At which pressure does the lattice parameter a of AlCo (CsCl type) come to 2.781 Å, within 0.003 Å? We answer this with PBEsol calculations in VASP. Calculations are available only at 0, 3, 6, 9 and 12 GPa.

At 0 GPa, the first calculation yields 2.823 Å. The value so far is too high. Since pressure usually shortens the lattice parameters, the next run used 3 GPa, which gave 2.808 Å. The linear estimate from the last two runs places the target near 8.4 GPa. We run at 9 GPa, the closest available setting, and obtain 2.783 Å. This result lies within the tolerance, which ends the search after three runs.